Target: a lattice parameter c of 13.7008 Å ± 0.0080 Å for KLiTa2O6 (R32). Setting varied: pressure. Method: PBEsol in the unnamed plane-wave code. Runs are available only at 0, 2, 4 and 8 GPa.

The search starts at 0 GPa, where the value is 13.7410 Å. The result so far is too high. Since pressure usually shortens the lattice parameters, the next run uses 2 GPa, which gives 13.7004 Å. The value falls inside the tolerance, and the search ends here.